This search looks among 9 films with (11-20) faces for one with a surface energy of 0.711 J/m², within 0.100 J/m². Candidates are calculated one by one with r2SCAN in VASP 6.6.1. For each candidate, earlier calculations provide the mean nearest-neighbour distance. These values are given in the table.

```
candidate           crystal structure    film  mean nearest-neighbour distance (Å)
MgZn2Se3(11-20)                  P3m1   4.1 Å                               2.3885
Ba2Li2CS(11-20)                 P-6m2   4.1 Å                               2.4252
TiNbC2(11-20)                    R-3m   6.2 Å                               2.0686
Al2In3As3P2(11-20)                R3m   6.2 Å                               2.4513
ZrNbC2(11-20)                    R-3m   4.8 Å                               2.1965
Al2GaAs3(11-20)                  P3m1   6.0 Å                               2.4367
Ga3AlAs4(11-20)                  P3m1   4.0 Å                               2.3888
ZrHfN2(11-20)                   P-6m2   4.7 Å                               2.1046
BaS(11-20)                  NiAs type  10.9 Å                               3.0934
```

Earlier results for films with (11-20) faces show a trend. Those with a larger mean nearest-neighbour distance mostly have a lower surface energy. We use this to guide the choice.

1. We start with ZrHfN2(11-20), which gives 2.644 J/m².
2. This is too high, so the next candidate has a larger mean nearest-neighbour distance: Al2In3As3P2(11-20), with 2.4513 Å. It gives 0.758 J/m².

This is the crystal we were looking for. No more candidates are needed.